### Finding the strain along [0001] under uniaxial stress at which Hg3Te2Se (P3m1) reaches a target density

For Hg3Te2Se (P3m1), we look for the strain along [0001] under uniaxial stress that gives a density of 8.03 g/cm³ within 0.01 g/cm³. Each run is a calculation with PET-OMAD-S in UPET 0.3.1. Only the settings -3.6, -2.4, -1.2 and 0 % can be used in the calculations.

The run at 0 % serves as a starting point and gives 7.92 g/cm³. It is known that stretching a crystal usually lowers its density. With the present value too low, the search therefore continues with −1.2 %, and the result is 7.95 g/cm³. The last two runs suggest, by a linear estimate, a setting of about −4.4 %. The closest one available is −3.6 %, and it yields 8.03 g/cm³. The result falls within the tolerance, and the search stops after three runs.